Here we search among 11 crystals of 5 elements for a crystal with a minimum direct gap of 5.0 eV, give or take 0.1 eV. Each candidate is calculated separately with r2SCAN in the unnamed plane-wave code.

The following table lists the candidates together with their mean atomic mass, which is already known.

```
candidate	mean atomic mass (u)
Sc3ZnGaCdO8 (R3m)	36
CdAgAuSiS4 (I-4)	72
MgGaInSnN4 (Pm)	48
NbAlSiGeO8 (I-4m2)	29
Lu2Sc2Ga2InN7 (Imm2)	57
KCaCO3F (P-6m2)	23
BaSrHfSnO6 (Pmmm)	62
ZnCuAgSnS4 (I-4)	60
NaLiTaNbO6 (R3)	40
CaCu2SnSe3S (Cm)	69
MgCu2SiSe3S (Cm)	56
```

To choose among the candidates, we rely on earlier results for crystals of 5 elements. In those, a higher mean atomic mass has mostly been accompanied by a smaller minimum direct gap.

To get started, we calculate BaSrHfSnO6 and obtain 4.4 eV. This is too low, so we next try a crystal with a lower mean atomic mass: MgCu2SiSe3S, whose mean atomic mass is 56 u. It gives 1.5 eV. With MgCu2SiSe3S, the value went the wrong way, so the mean atomic mass cannot be the only thing that counts. The search goes on. Since the result is too low, the next candidate should have a lower mean atomic mass. KCaCO3F, at 23 u, gives 5.0 eV. So this is the crystal we were looking for, with a result close enough to 5.0 eV. The search took three runs.